**Dependence of the strain normal to the plane of Cs2PdI6 (I4/mmm) on the biaxial strain in the (001) plane**

Calculations with PBEsol, performed in CP2K 2026.2, are used to find the biaxial strain in the (001) plane at which Cs2PdI6 (I4/mmm) has a strain normal to the plane of 0.13 %, allowing a deviation of 0.03 %. Calculations are available only at the settings -1, -0.5, +0.5 and +1 %.

The initial run is made at -1 % and gives 0.28 %. It is established that a crystal that is stretched in a plane usually gets thinner across it. Since the value so far is too high, the search moved to +0.5 %, where the calculation gave -0.12 %. A linear estimate from the last two results places the target near -0.44 %. The closest setting that can be used is -0.5 %, and it yields 0.14 %. This is close enough to the target of 0.13 %, and the search stops.